## The share of Ti replaced by Hf at which Y2Ti2O7 (Fd-3m) reaches a desired density

To find where the density of Y2Ti2O7 (Fd-3m) comes to 5.011 g/cm³, within 0.100 g/cm³, we vary the share of Ti replaced by Hf and calculate each setting with PBEsol in VASP 6.6.1. Each candidate setting must come from this list: 0, 25, 50, 75 and 100 %.

Starting at 50 %, we get 6.419 g/cm³.

This exceeds the target. A second setting, 75 %, tells us more: it gives 7.059 g/cm³.

Wrong direction. We switch to the other side with 25 % and obtain 5.748 g/cm³.

The change moved the result toward the target but not all the way. A run at 0 % gives 5.043 g/cm³.

This result lies close enough to the target of 5.011 g/cm³, and the search ends after four runs.

For reference, the table gathers all of these runs in the order they happened.

| share replaced (%) | density (g/cm³) |
|---|---|
| 50 | 6.419 |
| 75 | 7.059 |
| 25 | 5.748 |
| 0 | 5.043 |